Problem: which of 11 crystals that contain antimony has a density of 3.537 g/cm³, within 0.300 g/cm³? The density is calculated for one candidate at a time with PET-OMAD-S in UPET 0.3.1.

The table gives the known mean atomic mass of the candidates.

| candidate | mean atomic mass (u) |
|---|---|
| AlGaSbP (Pm) | 62.36 |
| In8Sb4As3P (P3m1) | 103.83 |
| Al8SbAsP6 (R3m) | 37.40 |
| Au10SbAs (R32) | 180.53 |
| Al2SbAs (R3m) | 62.66 |
| AlSbAsP (P3m1) | 63.66 |
| In3Sb3As2P4 (Cm) | 81.96 |
| NaTlSb2Se4 (C2/m) | 98.35 |
| Al2SbP (R3m) | 51.67 |
| Ni3Sb (P6_3/mmc) | 74.46 |
| Al3Ga2Sb5 (C2) | 82.92 |

Here we rely on earlier results for crystals that contain antimony, in which a higher mean atomic mass mostly goes together with a higher density.

A first calculation on In3Sb3As2P4 returns 5.039 g/cm³. Too high, then. Next is Al2SbAs, whose mean atomic mass of 62.66 u is lower, and it yields 4.012 g/cm³. A straight line through the last two results puts the target at a mean atomic mass of about 53.73 u. Of the remaining candidates, Al2SbP (51.67 u) comes nearest and gives 3.506 g/cm³. This is the crystal we were looking for, so the search ends.